## Effect of strain along [0001] under uniaxial stress on the minimum direct gap of Li2NbBiO6 (R-3)

At which strain along [0001] under uniaxial stress does the minimum direct gap of Li2NbBiO6 (R-3) equal 1.740 eV, within 0.006 eV? The question is answered by PBE calculations in CP2K 2026.2. The structures used here had been relaxed previously with a separate method, PBEsol. The admissible settings for a run are limited to -1.5, 0, +1.5 and +3 %.

At 0 %, the first run yields 1.836 eV.

This value is too high, and a single run does not show which way to go. A second run is therefore made at +3 %, giving 1.738 eV.

This satisfies the tolerance. In total the search comprised two runs.

An interpolation between the runs gives about +2.94 % for exactly 1.740 eV.